Exercise: choosing among crystals of four elements by effective electron mass

Which of these 14 crystals of four elements reaches an effective electron mass of 0.586 mₑ, within 0.020 mₑ? Candidates are calculated singly with PBEsol in VASP.

Below, band gap for each candidate, taken from earlier calculations.

| candidate | band gap (eV) |
|---|---|
| Cd6TeSeS4 (R3) | 0.701 |
| GaInCdS4 (P222) | 1.495 |
| ScZn2InO5 (P6_3/mmc) | 1.594 |
| Ba2SrTi3O9 (P4mm) | 1.780 |
| CsRbGe2I6 (Pm) | 2.044 |
| KAgH2O2 (Pm) | 0.985 |
| Al2GaSbP2 (I-4m2) | 0.905 |
| ZrSi2Ge3N8 (C2) | 1.712 |
| Mg3Zn2CdSe6 (P31m) | 1.487 |
| AlGa4BP6 (Cm) | 0.524 |
| YTaSi2O8 (I-4m2) | 3.440 |
| Sc4ZnCdO8 (R3m) | 3.242 |
| Mg2CdSe2S (Cmc2_1) | 2.044 |
| RbTl2BiI6 (Fm-3m) | 2.486 |

For crystals of four elements, earlier results show that those with a larger band gap mostly have a larger effective electron mass, so the choice follows band gap.

The first candidate is YTaSi2O8, with an effective electron mass of 1.856 mₑ. To bring the value down, we choose a smaller band gap. Al2GaSbP2 has 0.905 eV and gives 0.357 mₑ. Linear estimate from the last two results: a band gap of about 1.292 eV. The closest remaining candidate is Mg3Zn2CdSe6, at 1.487 eV. It gives 0.124 mₑ. With Mg3Zn2CdSe6, the result departs from the target despite the rule of thumb. Band gap is therefore not everything, and we proceed. Since the value is too low, RbTl2BiI6 follows, its band gap being larger at 2.486 eV. It yields 0.589 mₑ. This is the one looked for. It agrees with 0.586 mₑ within the tolerance.